This section seeks the pressure that brings the lattice parameter c of CaMgSO (R3m) to 17.1944 Å within 0.0300 Å, using a series of PBE calculations in SIESTA. The set of settings at which calculations were possible is limited to 0, 2.5, 5 and 7.5 GPa.

The starting point is 2.5 GPa, for which the calculation returns 17.3965 Å. Given that the present result is too high, and given that pressure usually shortens the lattice parameters, the appropriate next setting is 5 GPa. It gives 17.2555 Å.

The last step moved the value in the right direction but not far enough, so the next calculation goes further, to 7.5 GPa. It gives 17.1243 Å. The search ends without a suitable setting. Although 17.1944 Å lies between the results for 5 GPa and 7.5 GPa, which are adjacent among the available settings, both fall outside the tolerance. Of these, 5 GPa comes closest, giving 17.2555 Å, and a straight line between the two results would reach the target near 6.2 GPa.